Calculations with PBE in VASP were run one candidate at a time to find which of 13 crystals that contain nickel gives a volume per atom of 12.49 Å³ within 0.30 Å³. Known values of the mean atomic mass for the candidates are tabulated below.

| candidate | mean atomic mass (u) |
|---|---|
| MnFeNi5Pt (Pmmm) | 74.92 |
| Ni2Pt2SiGe (P-6m2) | 101.38 |
| Mg2NiAgSb2 (I-4c2) | 76.45 |
| Ca2Ni21B6 (Fm-3m) | 47.50 |
| NiPt3S4 (Pmmm) | 96.52 |
| Hf4NiP (P4/mcc) | 133.94 |
| VCoNiSi6 (I4mm) | 37.45 |
| Al3FeNi3Ag (P4mm) | 52.59 |
| V4Ni4Si7 (I4/mmm) | 42.34 |
| FeNiPt (I4mm) | 103.21 |
| Zr5NiSb9 (P4/n) | 107.38 |
| Pr2Ni7P4 (Pmn2_1) | 62.81 |
| MnCoNiSn (F-43m) | 72.82 |

Earlier results for crystals that contain nickel showed that those with a higher mean atomic mass mostly had a larger volume per atom. This trend was used to choose the next candidate.

1. The initial candidate, Pr2Ni7P4, yielded a volume per atom of 14.07 Å³.
2. To bring the value down, a lower mean atomic mass was needed. Ca2Ni21B6, at 47.50 u, was calculated and returned 10.39 Å³.
3. A straight line through the last two results put the target at a mean atomic mass of about 56.24 u. Of the remaining candidates, Al3FeNi3Ag came nearest (52.59 u) and gave 12.56 Å³.

The result met the target of 12.49 Å³ within the tolerance, so this was the crystal being sought.